Which of 14 crystals of space group C2/m has a band gap of 4.653 eV, within 0.200 eV? Candidates are calculated one after another with RPBE in Quantum ESPRESSO 7.5. The geometries used here come from an earlier relaxation with PBE. Each candidate's mean atomic mass, known beforehand, is given in the following table.

<table>
<tr><th>candidate</th><th>mean atomic mass (u)</th></tr>
<tr><td>In2Sn5</td><td>117.6</td></tr>
<tr><td>TiSi3O8</td><td>21.7</td></tr>
<tr><td>ScGaN2</td><td>35.7</td></tr>
<tr><td>Sr4MgZnB4O12</td><td>30.7</td></tr>
<tr><td>HfSi3O8</td><td>32.6</td></tr>
<tr><td>K2MgSnF6</td><td>33.5</td></tr>
<tr><td>ZrSi3O8</td><td>25.3</td></tr>
<tr><td>Hf2Ru5N7</td><td>68.6</td></tr>
<tr><td>Li5TaO5</td><td>26.9</td></tr>
<tr><td>Hf2Mo5N7</td><td>66.8</td></tr>
<tr><td>MgSiO3</td><td>20.1</td></tr>
<tr><td>Sr2ZnB2O6</td><td>32.6</td></tr>
<tr><td>Sr2MgB2O6</td><td>28.8</td></tr>
<tr><td>Sc3Al2N5</td><td>25.9</td></tr>
</table>

Earlier results for crystals of space group C2/m show that those with a higher mean atomic mass mostly have a smaller band gap. This guides the choice among the candidates.

1. The search opens with Li5TaO5, whose band gap comes out as 3.842 eV.
2. The value is below the target. A candidate with a lower mean atomic mass, MgSiO3 at 20.1 u, gives 4.579 eV.

This crystal matches the target of 4.653 eV and is the one that was looked for. The search ends after two runs.